The question here is at which biaxial strain in the (11-20) plane the minimum direct gap of YAlO3 (P6_3/mmc) reaches 3.72 eV, within 0.02 eV. I answered it with PBE calculations in GPAW. I should say that runs are possible at 0, +1.5, +3 and +4.5 % and at nothing in between.

The first run, at +3 %, gave 3.67 eV.
That is too low, and from one run alone it isn't clear which way to go, so the second run was at +1.5 %. It gave 3.79 eV.
+1.5 % and +3 % are neighbouring settings, and the target of 3.72 eV lies between their results, but neither comes within the tolerance. The closer of the two is +3 %, at 3.67 eV. A straight line between the two results would reach 3.72 eV at about +2.4 %.